At which share of As replaced by P does Al3Ga2InAs6 (Cm) have an effective electron mass of 0.244 mₑ, within 0.007 mₑ? To be answered by PBEsol calculations in the unnamed code. Runs are available only at 16.7, 66.7, 83.3 and 100 %.

Start at 83.3 %. Result: 0.217 mₑ. Value too low. Probe at 66.7 % to find the direction: 0.193 mₑ. Wrong direction. Next at 100 %, on the other side: 0.249 mₑ. The result is close enough to 0.244 mₑ. Search ends.